For TiO2 (P6_222), the share of Ti replaced by Ge giving a formation energy of −1.7113 eV/atom within 0.0700 eV/atom is sought through MACE-MPA-0 calculations in MACE. The accessible settings are limited to 0, 33.3, 66.7 and 100 %.

We start at 33.3 % and obtain −2.7171 eV/atom.
Below target after one run, the search continues at 100 %, with a result of −1.7369 eV/atom.
This lies within the tolerance of the target, so the search ends after two runs.